### Target electron affinity for Cd2Hg2Te3Se (R3m): a scan over thickness of a film with (11-20) faces

The aim is to find the thickness of a film with (11-20) faces at which the electron affinity of Cd2Hg2Te3Se (R3m) reaches 4.44 eV, within 0.04 eV. Calculations with r2SCAN in the unnamed code answer this. The set of possible settings was limited to 4.6, 6.9, 9.3 and 11.6 Å.

We begin at 9.3 Å. The result is 4.17 eV. The target is higher than this. A second point at 11.6 Å is taken to find the direction. It returns 4.45 eV. The tolerance is met, and the search stops after two runs.